The aim is to find the biaxial strain in the (001) plane that brings the volume per atom of GaInCu2Se4 (I-4) to 23.513 Å³, to within 0.030 Å³. Each run is a calculation with PET-MAD-S 1.6 in UPET. Calculations are available only at -2, -1, 0, +1 and +2 %.

A first run at 0 % yields 23.213 Å³.

The value found up to this point is too low. Stretching a crystal usually gives it more volume, so the search moves to +2 %, where the result is 23.515 Å³. The target is reached within the tolerance, and the search finishes here.